**A target elastic constant C11 among crystals of space group Fm-3m**

Here we have 10 crystals of space group Fm-3m, and we want the one whose elastic constant C11 is 59 GPa, give or take 10 GPa. The elastic constant C11 of each candidate gets calculated with PBEsol in GPAW, one after the other. Here is the volume per atom for every candidate, taken from earlier calculations:

<table>
<tr><th>candidate</th><th>volume per atom (Å³)</th></tr>
<tr><td>K2InAgCl6</td><td>26.96</td></tr>
<tr><td>Li3Cd</td><td>17.83</td></tr>
<tr><td>Sr2SnPbO6</td><td>14.16</td></tr>
<tr><td>Cs2SnF6</td><td>21.02</td></tr>
<tr><td>K2TaNbO6</td><td>12.67</td></tr>
<tr><td>Sr2InPO6</td><td>11.42</td></tr>
<tr><td>K2CuAsCl6</td><td>23.88</td></tr>
<tr><td>Cs3Bi</td><td>48.50</td></tr>
<tr><td>Li8I7Cl</td><td>24.81</td></tr>
<tr><td>Cs2NaAlCl6</td><td>26.53</td></tr>
</table>

We can lean on earlier results here. For crystals of space group Fm-3m, a larger volume per atom mostly comes with a lower elastic constant C11.

1. The search opens with Cs2NaAlCl6, with an elastic constant C11 of 44 GPa.
2. The result lies below the target. The next candidate therefore has a smaller volume per atom, namely Li8I7Cl at 24.81 Å³, and gives 38 GPa.
3. Here the rule of thumb fails, since Li8I7Cl ends up further from the target, so something besides the volume per atom plays a part. With the result below the target, the search moved to K2CuAsCl6, whose volume per atom is smaller at 23.88 Å³, and obtained 60 GPa.

That matches 59 GPa, so the search ends here after three runs.